# Steering the lattice parameter b of Ti3NbCo12 (Cmmm) with the pressure

Which pressure puts the lattice parameter b of Ti3NbCo12 (Cmmm) at 9.989 Å, allowing 0.006 Å either way? Runs with PET-OMAD-S in UPET provide the answer. The calculations could be run only at 0, 2.5, 5 and 10 GPa.

At 0 GPa, the first calculation yields 10.017 Å.

The value stands too high at this point. Because pressure usually shortens the lattice parameters, the right move is clear. The search goes to 2.5 GPa. There it finds 9.985 Å.

That counts as a match for 9.989 Å. The search stops after two runs.